Screening crystals that contain cadmium for a target band gap

Which of 16 crystals that contain cadmium has a band gap of 2.68 eV, within 0.10 eV? Calculations with r2SCAN+rVV10 in VASP are run for one candidate at a time. Before these calculations, all structures had been relaxed with PBEsol. The following table gives the known mean atomic mass of each candidate.

```
candidate          mean atomic mass (u)
ZnCdO2 (Pmc2_1)                   52.45
Cd2PI (R3m)                       95.67
AlCd3Ir3As (Pmm2)                126.97
Cd2SnTeSe2 (Imm2)                104.85
Cd5Te4Se (R3m)                   115.14
CdSO4 (Pmn2_1)                    34.74
CdTe4S (Pmn2_1)                  109.14
SrCd2P2 (P-3m1)                   74.88
AlCd3Au3As (Pmm2)                128.76
CdTe (P3_121)                    120.00
MgCdSe2 (I-42d)                   73.66
ZnCdH2F2 (Cmmm)                   36.30
CdRuAs2 (R3m)                     90.83
Cd3Hg4Se3S4 (R3m)                107.48
CdGeAs4P2 (P-6m2)                 68.33
MgIn4CdO8 (F-43m)                 51.71
```

Earlier results for crystals that contain cadmium show that the mean atomic mass and the band gap mostly move in opposite directions. This trend guides the choice of candidates. The search starts with CdRuAs2, which gives 0.00 eV. The target lies above this value. The next crystal should have a lower mean atomic mass, and CdSO4, at 34.74 u, is chosen. Its result is 3.96 eV. The last two results define a straight line that meets the target at a mean atomic mass near 52.87 u. The candidate ZnCdO2, with 52.45 u, comes closest. The calculation gives 0.40 eV. A linear estimate based on the two most recent results suggests a mean atomic mass of about 41.11 u. The nearest remaining crystal is ZnCdH2F2, whose mean atomic mass is 36.30 u. It gives 1.36 eV. The search ends without a match. The results so far and the rule that guided the search put the mean atomic mass of the wanted crystal between 34.74 u and 36.30 u. None of the untried candidates falls in that range. The closest result was that of CdSO4, at 3.96 eV.